**Solution: choosing among crystals that contain gallium by volume per atom**

Problem: which of 9 crystals that contain gallium has a volume per atom of 27.88 Å³, to within 0.50 Å³? We calculate the volume per atom with RPBE+D4 in VASP, one candidate at a time. Below is the mean atomic mass of each candidate, known before the search starts.

```
candidate    structure  mean atomic mass (u)
GaN        zinc blende                  41.9
GaP           wurtzite                  50.3
GaP        zinc blende                  50.3
ScGa3       Cu3Au type                  63.5
GaF          CsCl type                  44.4
GaAs          wurtzite                  72.3
GaSb       zinc blende                  95.7
GaN          rock salt                  41.9
GaF        zinc blende                  44.4
```

Among crystals that contain gallium, a higher mean atomic mass has so far mostly gone with a larger volume per atom. This guides the choice of the next candidate.

Our first candidate, GaF (zinc blende), gives 22.52 Å³. As the value falls short of the target, the next candidate is chosen with a higher mean atomic mass. This is ScGa3 (63.5 u), which yields 16.31 Å³. Against the expected trend, ScGa3 takes us further from the target. The mean atomic mass alone does not decide the outcome, and we go on. With the value too low, the next choice is GaSb, which has a higher mean atomic mass of 95.7 u and gives 28.05 Å³. We have found the crystal we were looking for, after three runs.